Selecting from crystals of space group P-4m2 that contain phosphorus by band gap

The aim is to find, among 10 crystals of space group P-4m2 that contain phosphorus, one with a band gap of 1.6 eV (tolerance 0.1 eV). Candidates are calculated one by one using HSE06@PBE in GPAW. Structures were taken as relaxed with PBEsol prior to the calculations reported here. The mean atomic mass of each candidate is already known and is listed below.

| candidate | mean atomic mass (u) |
|---|---|
| Li2Zn2AsP | 41.76 |
| Al6AsP5 | 32.64 |
| In6AsP5 | 76.56 |
| Ga3AsP2 | 57.67 |
| Li2Zn2SbP | 49.56 |
| Al4Sb3P | 63.02 |
| GaIn2As2P | 80.03 |
| Li2Mg2AsP | 28.06 |
| RbCaInP2 | 60.46 |
| Al2Ga2As3P | 56.14 |

Earlier work on crystals of space group P-4m2 that contain phosphorus suggests that their mean atomic masses and band gaps mostly move in opposite directions, a higher mean atomic mass going with a smaller band gap. That guided the selection here.

Li2Mg2AsP is calculated first and gives 1.9 eV.

The value is above the target, so Li2Zn2AsP is chosen for its higher mean atomic mass of 41.76 u. Its result is 1.6 eV.

This crystal meets the target within the tolerance, and the search finished after two runs.